# Screening crystals of space group R-3m for a target mean nearest-neighbour distance

Which of 12 crystals of space group R-3m has a mean nearest-neighbour distance of 2.9800 Å, within 0.0400 Å? We calculated the mean nearest-neighbour distance with SevenNet-0+D3(BJ) in SevenNet, one candidate at a time. The known values of the mean atomic mass for the candidates are given in the following table.

```
candidate	mean atomic mass (u)
In4SiGe3O14	42.2
Sb2Te3	125.3
Cs2CdS2O6	48.9
Si5GeN8	23.2
ZrTiO4	33.8
SrCa2Zr2Nb2O12	38.3
BaNiF6	38.8
BaCaS2	60.4
NaRhO2	39.5
In4Si3GeO14	38.2
GaS	50.9
ZrNCl	46.9
```

Earlier results for crystals of space group R-3m show that those with a higher mean atomic mass mostly have a larger mean nearest-neighbour distance. This trend was used to guide the choice among the candidates.

For BaNiF6, the first candidate, the calculation yields 1.9178 Å.

To raise the result, we selected a crystal with a higher mean atomic mass: Sb2Te3, at 125.3 u. Its calculation yields 3.0333 Å.

To lower the result, we selected a crystal with a lower mean atomic mass: GaS, at 50.9 u. Its calculation yields 2.3397 Å.

Since the result is too low, BaCaS2, whose mean atomic mass is higher at 60.4 u, was calculated next, giving 2.9530 Å.

The result lies within the tolerance, and this crystal is therefore the one sought.